### Tuning the in-plane stress of BN (zinc blende) through the biaxial strain in the (111) plane

At which biaxial strain in the (111) plane does the in-plane stress of BN (zinc blende) reach -21.7 GPa, to within 2.0 GPa? Calculations with GFN1-xTB in tblite 0.8.0 answer the question. The available runs cover -2, -1, +1 and +2 % and nothing in between.

Starting from +1 %, the calculation gives 10.0 GPa. The value so far is too high. Since more stretching needs more tensile stress, the next setting to try is -2 %, which gives -22.9 GPa. This result falls inside the tolerance, and the search stops here. An interpolation between the runs places exactly -21.7 GPa near -1.89 %.